The basal-plane lattice thermal conductivity at 300 K of LiBeAs (P4/nmm) should come to 9.4 W/(m K), within 0.5 W/(m K). The question is which biaxial strain in the (100) plane achieves this. Runs with PBEsol in GPAW are used to find out. The search is limited to -3, -1.5, 0, +1.5 and +3 %. Runs cannot be made at any other setting.

At 0 %, the first calculation gives 12.4 W/(m K). That is too high. The direction is not yet known. A second run goes at +1.5 %. It gives 9.7 W/(m K). The result meets the target of 9.4 W/(m K) within the tolerance. The search stops after two runs.